The task is to find, among 9 crystals of space group Cm, one with a longitudinal speed of sound of 3.721 km/s within 0.080 km/s. Candidates are calculated one after another using SevenNet-0 in SevenNet. The table below lists the mean atomic mass of each candidate, which is already known.

| candidate | mean atomic mass (u) |
|---|---|
| CaMg2CdSe4 | 64.62 |
| HfIn2GeO7 | 53.89 |
| Al2CuPt | 78.15 |
| Ga2InSb3 | 103.26 |
| Al3Ga4InN8 | 36.67 |
| LuScTa2O8 | 59.15 |
| AlIn2As3 | 80.23 |
| Ga3InSb2AsP | 84.18 |
| MgZnCd3O5 | 50.69 |

For crystals of space group Cm, previous calculations suggest that as the mean atomic mass rises, the longitudinal speed of sound tends to fall. We choose the next candidate on that basis.

The first candidate is Ga2InSb3, whose longitudinal speed of sound comes out at 3.234 km/s. Too low. A lower mean atomic mass should help, so Ga3InSb2AsP is next, with a mean atomic mass of 84.18 u. It gives 3.678 km/s. This crystal meets the requirement, so no further candidates need to be checked.